Tuning the maximum zone-centre phonon frequency without LO shift of Si2GeC (I-42d) by changing the biaxial strain in the (001) plane

Here we want to know what biaxial strain in the (001) plane brings the maximum zone-centre phonon frequency without LO shift of Si2GeC (I-42d) to 673 cm⁻¹, within a tolerance of 1 cm⁻¹. Each step is a calculation with PET-MAD-S 1.6+D3(BJ) using UPET. You cannot pick any value you like here. Runs are possible at -1, 0, +1 and +2 %, and at no other settings.

As a first run, we take +2 %. This gives 667 cm⁻¹. The first run already used a setting at the end of the range, and its value came out too low. That leaves only the settings on one side of it, so the next run uses +1 %. It gives 674 cm⁻¹. This result is close enough to the target of 673 cm⁻¹, and the search stops here after two runs.